## Target change in volume per atom within a set of calcium-doped crystals

Among 10 calcium-doped crystals, one is sought whose change in volume per atom equals 1.646 % to within 0.100 %. Calculations with PBEsol in VASP are made for a single candidate at a time.

The distance to the site's neighbours of each candidate is known from earlier calculations and is listed below.

```
candidate	crystal structure	defect	mean distance to neighbours (Å)
LuSc3N4	R-3m	Ca-doped, cell of 32 atoms	2.357
NdMn2Si2	I4/mmm	Ca-doped, cell of 25 atoms	3.138
Sc5GaN6	P4/mmm	Ca-doped, cell of 48 atoms	2.333
BaSnO3	cubic perovskite	Ca-doped, cell of 40 atoms	2.879
CsKH2F4	I422	Ca-doped, cell of 32 atoms	2.400
Mg3B2O6	Pnnm	Ca-doped, cell of 44 atoms	2.267
Sc2InN3	I4/mmm	Ca-doped, cell of 30 atoms	2.381
Y2Ge2O7	C2/m	Ca-doped, cell of 33 atoms	2.379
Sr2PH	P3m1	Ca-doped, cell of 36 atoms	2.875
Ba2ZrPbO6	Fm-3m	Ca-doped, cell of 40 atoms	2.942
```

In earlier work on calcium-doped crystals, those with a larger distance to the site's neighbours were mostly found to have a smaller change in volume per atom. Candidates are picked with this in mind. Ca-doped NdMn2Si2 is taken first, and its change in volume per atom is -0.106 %. This is too low, so a crystal with a smaller distance to the site's neighbours comes next: Ca-doped Sr2PH, whose distance to the site's neighbours is 2.875 Å. It gives -0.822 %. The rule of thumb fails for Ca-doped Sr2PH, whose result lies further from the target, so the distance to the site's neighbours cannot be all that matters. The search continues from here. Since the result is below the target, Ca-doped Mg3B2O6 is chosen next for its smaller distance to the site's neighbours of 2.267 Å. Its result is 2.055 %. A straight line through the two most recent results gives an estimated distance to the site's neighbours of 2.353 Å for the target. Ca-doped LuSc3N4, whose distance to the site's neighbours of 2.357 Å is the nearest available, gives 1.621 %. This crystal is therefore the one being looked for.